# The share of Li replaced by Na at which LiCl (rock salt) reaches a given transverse speed of sound

The runs below search for the share of Li replaced by Na that gives LiCl (rock salt) a transverse speed of sound of 3.01 km/s, allowing 0.04 km/s either way. They were done with PBEsol in Quantum ESPRESSO 7.5. Within this data set, results can only be looked up at 0, 25, 50, 75 and 100 %.

A first run is made at 75 %. It gives 2.76 km/s. This is too low. With one run it is not yet clear which way to go, so a second run is made at 25 %. It gives 3.09 km/s. One of the runs at 25 % and 75 % is above the target and the other below, so 50 % is tried next. It gives 2.91 km/s. No available setting gives a result close enough to 3.01 km/s. The target lies between the results of two neighbouring settings, 25 % and 50 %, and neither is within the tolerance. 25 % comes closest, with 3.09 km/s. On a straight line between the two results, the target falls at about 36 %.